**Crystals of space group P2 screened for a target shear modulus**

One candidate at a time, MACE-MPA-0+D3(BJ) calculations in MACE are used to find which of 9 crystals of space group P2 reaches a shear modulus of 26.18 GPa, to within 2.00 GPa. The table below lists the formation energy for each candidate, as obtained in earlier calculations.

| candidate | formation energy (eV/atom) |
|---|---|
| KNa5Sb2O8 | -1.889 |
| Y2TaNbO8 | -3.398 |
| ScTa2InO8 | -2.984 |
| HfSi2SnO8 | -2.708 |
| K5NaSb2O8 | -1.804 |
| In8As5P3 | -0.184 |
| Hf2TiSnO8 | -3.112 |
| AlGa5SbAs5 | -0.290 |
| YScTa2O8 | -3.430 |

For crystals of space group P2, a higher formation energy has mostly been found together with a lower shear modulus in earlier results. The next candidate was selected on this basis.

1. The first candidate is Hf2TiSnO8. Its shear modulus comes out as 46.25 GPa.
2. Above target, hence a candidate with a higher formation energy: K5NaSb2O8 (formation energy -1.804 eV/atom) gives 26.52 GPa.

The crystal sought is therefore this one. No further candidates were examined.